Which of 8 crystals that contain antimony has an effective electron mass of 0.184 mₑ, within 0.010 mₑ? The effective electron mass is calculated for one candidate at a time, with PW91 in GPAW. The geometries were taken from an earlier relaxation with PBE.

Earlier calculations provide the band gap of every candidate. The values are shown below.

| candidate | structure | band gap (eV) |
|---|---|---|
| Na2SbH2I | Pm | 0.5 |
| K2Pb2SbP | P3m1 | 0.3 |
| Li3SbAs2O6 | C2/m | 0.6 |
| Li2TaSbO6 | R3 | 3.0 |
| Sb4Te3S3 | C2/m | 0.3 |
| InTl2SbS4 | P-42m | 1.0 |
| Al4Sb2AsP | P1 | 0.8 |
| Li16Sb2N8O | R-3 | 2.4 |

The choice was guided by earlier results for crystals that contain antimony, in which the effective electron mass is mostly larger where the band gap is larger.

Sb4Te3S3 is calculated first. An effective electron mass of 0.163 mₑ is obtained.

Since the value is too low, a candidate with a larger band gap is chosen. Na2SbH2I (0.5 eV) gives 0.115 mₑ.

Contrary to the rule of thumb, Na2SbH2I lies further from the target. The band gap alone therefore does not decide the result, and the search goes on. With the result too low, Al4Sb2AsP is taken next, as its band gap of 0.8 eV is larger. It gives 0.182 mₑ.

The target of 0.184 mₑ is matched within the tolerance by this crystal, and the search was closed after three runs.